What we set out to find was the biaxial strain in the (0001) plane that brought the mean nearest-neighbour distance of NiSe (NiAs type) to 2.4438 Å within 0.0020 Å, using PBEsol calculations in VASP 6.6.1. Only the settings -2, -1, 0, +1 and +2 % are admissible for the calculations.

We started at 0 % and got 2.4645 Å.

Since stretching a crystal usually moves its atoms apart, and our value was too high, we went to -2 % next. It came out at 2.4431 Å.

This result was close enough to the target of 2.4438 Å, and the search ended after two runs.